The hunt through sheets that contain selenium for a given electron affinity

Among 15 sheets that contain selenium, we look for one whose electron affinity is 4.46 eV, give or take 0.05 eV, using PBE+rVV10L in VASP to calculate one candidate after another. Before these calculations, the crystal structures were relaxed with PBE+D3(BJ). Earlier calculations supply one number per candidate, the band gap:

| candidate | form | band gap (eV) |
|---|---|---|
| PtSnSe4 | 2 layers | 0.53 |
| PtSeS | 3 layers | 0.21 |
| Bi2TeSe2 | parallel, Se over Te | 0.70 |
| As2Se3 | 4 layers | 0.61 |
| HfSe2 | 2 layers | 0.39 |
| HfSeS | single layer | 0.71 |
| SnSe2 | 4 layers | 0.55 |
| ZrSe2 | 2 layers | 0.24 |
| Sn3Se4S2 | 2 layers | 0.74 |
| BiSb3Te4Se2 | 2 layers | 0.38 |
| Hf2Se3S | 3 layers | 0.42 |
| Al2SeS | single layer | 2.05 |
| Ga4TeSe3 | 2 layers | 1.20 |
| Sb2Se3 | single layer | 0.78 |
| GaSe | single layer | 2.01 |

A pattern from earlier results for sheets that contain selenium helps here: those whose band gap is larger mostly have an electron affinity that is smaller.

For ZrSe2, the first candidate, the result is 5.26 eV. The result lies above the target. We move to a crystal with a larger band gap, Ga4TeSe3 (1.20 eV), and get 4.24 eV. A linear estimate from the last two results points to a band gap near 0.99 eV. The closest remaining candidate is Sb2Se3, with 0.78 eV, and its result is 4.40 eV. A straight line through the last two results puts the target at a band gap of about 0.62 eV. Of the crystals left, As2Se3 comes nearest, at 0.61 eV, and gives 4.51 eV. This crystal meets the target, and the search stops here.